Search over thickness of a film with (110) faces for a prescribed band gap of CsBr (CsCl type)

This search determines the thickness of a film with (110) faces that brings the band gap of CsBr (CsCl type) to 3.739 eV, within 0.006 eV. Calculations use LDA+SOC and are performed in GPAW. Atomic positions and cell parameters were taken from a preceding PBEsol relaxation. Runs are available only at the following settings: 9, 12, 15 and 18 Å.

Run 1, at 12 Å: 3.719 eV. This is below the target. One run does not show in which direction to move, so a second run is made at 15 Å. It gives 3.720 eV.

The target has not yet been reached in the direction of the last step, so the setting is moved further, to 18 Å. Result: 3.740 eV. The result agrees with the target of 3.739 eV within the tolerance. The search is complete after three runs.